### Matching a target Young's modulus within a set of crystals of space group P2_1/c

We have 9 crystals of space group P2_1/c and want the one with a Young's modulus of 185.0 GPa, allowing 10.0 GPa. The Young's modulus is calculated with rigid-ion Morse in LAMMPS for one candidate at a time. From earlier calculations we already know the volume per atom of every candidate. Here they are:

\begin{tabular}{lr}
\hline
candidate & volume per atom (Å³) \\
\hline
ZrSnO4 & 11.372 \\
MgSc2GeO6 & 10.434 \\
Ca2GeO4 & 14.458 \\
SiGeO4 & 8.877 \\
Ca2SiO4 & 13.752 \\
Zn2SiSnO6 & 9.698 \\
ZrO2 & 11.798 \\
BaZrAl2O6 & 13.275 \\
Sc2ZnSiO6 & 9.901 \\
\hline
\end{tabular}

Earlier results tell us something useful here: among crystals of space group P2_1/c, the Young's modulus is mostly lower when the volume per atom is larger. The choice of candidates follows this trend.

The first candidate is ZrO2, and its Young's modulus comes out as 301.6 GPa.

Too high. Next is Ca2GeO4, whose volume per atom is larger, at 14.458 Å³. Its result is 83.0 GPa.

Drawing a straight line through the last two points, we expect the target at a volume per atom of about 13.217 Å³. We pick BaZrAl2O6, whose volume per atom of 13.275 Å³ is nearest, and get 183.8 GPa.

That meets the target of 185.0 GPa within the tolerance, so this is the crystal we wanted.